We look for the biaxial strain in the (010) plane at which the mean nearest-neighbour distance of HfGeTe4 (Cmc2_1) reaches 2.746 Å within 0.001 Å, and answer this with PBE+D3(BJ) calculations in GPAW 26.7.0. Only the settings -0.75, 0, +0.75 and +1.5 % are open to calculation.

The search begins at 0 %, where the result is 2.739 Å. The current result is too low. It is known that stretching a crystal usually moves its atoms apart. The search accordingly steps to +1.5 %, where the value becomes 2.746 Å. The value falls within the tolerance, and the search concludes here.